Here the search runs over 10 films that contain lead. The aim is an ionisation energy of 7.872 eV, within 0.100 eV, and each candidate is calculated separately with HSE06 in VASP 6.6.1. Before these calculations were made, the structures were relaxed with PBE, a different method.

Previous calculations provide the band gap for all candidates. They are shown in the table that follows.

```
candidate,crystal structure,film,band gap (eV)
PbSe(110),rock salt,11.0 Å,0.539
PbF2(111),fluorite,3.5 Å,4.897
PbTe(001),rock salt,16.4 Å,1.307
Pb4SeS3(11-20),R-3m,10.7 Å,0.714
Na6PbO5(100),I4mm,11.7 Å,0.826
SnPb2Se2S(11-20),P3m1,8.6 Å,1.540
Sn2Pb3S5(010),C2/m,4.2 Å,2.264
PbSb2O6(11-20),P-31m,8.1 Å,3.487
MgSnPb4S6(110),P2/m,7.2 Å,2.006
SnPbSe2(100),P4/nmm,8.7 Å,1.369
```

For films that contain lead, previous results indicate that the band gap and the ionisation energy tend to rise together, those with a larger band gap mostly having a higher ionisation energy. We use this to pick candidates.

First we calculate Sn2Pb3S5(010), which gives 5.290 eV.

To bring the value up, we move to a larger band gap and take PbF2(111), at 4.897 eV. The calculation gives 7.924 eV.

Its result lies within the tolerance of the target, so this is the crystal sought, found after two runs.